I am searching for the biaxial strain in the (001) plane that brings the in-plane stress of Co7Ni (Pmm2) to -4.7 GPa, within 0.5 GPa. Each run is a PET-OMat-S calculation in UPET. For this, I am restricted to runs at -1.5, -0.75, +0.75 and +1.5 %.

I started at +0.75 % and got 2.5 GPa. The current value is too high, and more stretching needs more tensile stress. That points me to -1.5 %, which came out at -4.9 GPa. Good enough: the result is within tolerance, and I made two runs in total.